At which pressure does the density of In2Cu3Bi (Amm2) reach 9.34 g/cm³, within 0.06 g/cm³? Calculations with PET-MAD-S 1.6 in UPET answer this. Runs can be performed at 0, 2.5, 5 and 10 GPa and at no other setting.

The search begins at 0 GPa, giving 8.95 g/cm³. With the value too low and given that pressure raises the density, the next run uses 5 GPa. It gives 9.64 g/cm³. A straight line through the last two runs reaches the target at about 2.8 GPa. The nearest available setting, 2.5 GPa, gives 9.32 g/cm³. The result is within the tolerance, so the search stops here, after three runs.